I wanted to find the share of Te replaced by I at which CrTe (NiAs type) has a maximum atomic spin moment of 3.418 μB (tolerance 0.008 μB), so I ran VASP with PBEsol at several settings. Runs are possible only at 0, 5.56, 8.33 and 16.67 %.

At 5.56 %, the first result was 3.380 μB.

The value was below the target. Since a single run doesn't show the direction, I made a second one at 8.33 %, which gave 3.403 μB.

I was heading the right way but hadn't reached the target, so I tried 16.67 % next. The result was 3.423 μB.

This is close enough to 3.418 μB, and the search ended with that run.

From an interpolation between the runs, I'd put the point of exactly 3.418 μB at roughly 14.59 %.